Matching a target volume per atom within a set of crystals of space group R3m

This page tracks a search through 10 crystals of space group R3m for a volume per atom of 15.2 Å³ within 0.6 Å³, with each candidate calculated separately in Quantum ESPRESSO at the LDA level. The mean atomic mass is already known for every candidate and is listed below.

| candidate | mean atomic mass (u) |
|---|---|
| ZnSiN2 | 30.4 |
| LiAlPCl | 25.1 |
| Cd5Te4S | 110.5 |
| ZnGeN2 | 41.5 |
| Zr3C2 | 59.5 |
| MgS | 28.2 |
| NaYAsBr | 66.7 |
| AlInAs2 | 72.9 |
| ZnSnN2 | 53.0 |
| MoTeSe | 100.8 |

Among crystals of space group R3m, a higher mean atomic mass has mostly gone together with a larger volume per atom in earlier results. We use this to choose the next candidate.

The first candidate is ZnSiN2, and its volume per atom comes out as 10.2 Å³.

Below target. The next choice is ZnSnN2, with a higher mean atomic mass of 53.0 u. Its result is 13.1 Å³.

A linear estimate based on the last two results points to a mean atomic mass of about 69.4 u. Among the candidates still open, NaYAsBr (66.7 u) is nearest, giving 25.3 Å³.

A straight line through the last two results puts the target at a mean atomic mass of about 55.4 u. Of the remaining candidates, Zr3C2 comes nearest with 59.5 u, and it gives 15.0 Å³.

That matches the target of 15.2 Å³ closely enough, and this crystal is the one the search was after.